This search looked for a crystal among 9 crystals of four elements whose effective electron mass was 0.766 mₑ to within 0.020 mₑ. Each candidate was calculated separately with TASK in GPAW. The crystal structures had been relaxed with r2SCAN before these calculations.

For each candidate, band gap was available from earlier calculations and is shown here.

| candidate | band gap (eV) |
|---|---|
| Ga2CdGeAs4 (I-42m) | 0.9 |
| Cd4Te2SeS (Pm) | 1.4 |
| Ba2TiPbO6 (Fm-3m) | 2.2 |
| Ba2ZrTiO6 (Fm-3m) | 3.2 |
| Cs2Mg2SbP (P4mm) | 2.5 |
| MgPbSeS (Pmm2) | 1.8 |
| SrCaHf2O6 (Imm2) | 5.6 |
| Zn4TeSe2S (Cm) | 2.5 |
| Hf2SiSnO8 (I-4m2) | 5.2 |

For crystals of four elements, earlier results indicated that effective electron mass mostly rose with band gap, with a larger band gap giving a larger effective electron mass. Candidates were chosen accordingly.

Ba2ZrTiO6 was calculated first and gave 0.725 mₑ. The value was too low. The search moved to a larger band gap with Hf2SiSnO8 (5.2 eV), which gave 0.752 mₑ. With a result within the tolerance around the target of 0.766 mₑ, this crystal was taken as the match after two runs.